The goal is a lattice parameter c of 10.423 Å for Ga3In2SbAs4 (Cm), within 0.002 Å, by adjusting the share of Ga replaced by Al. The runs below were done with PBE in CP2K 2026.2. The set of settings is fixed at 0, 33.3, 66.7 and 100 %, and runs outside that set are not possible.

The first calculation is at 66.7 % and yields 10.437 Å.

The value is above the target. With only one point the direction is unknown, so I tried 0 % next, which gives 10.454 Å.

The result got further from the target, so I switched direction and tried 100 %, which gives 10.424 Å.

This result is close enough to 10.423 Å, and the search ends after three runs.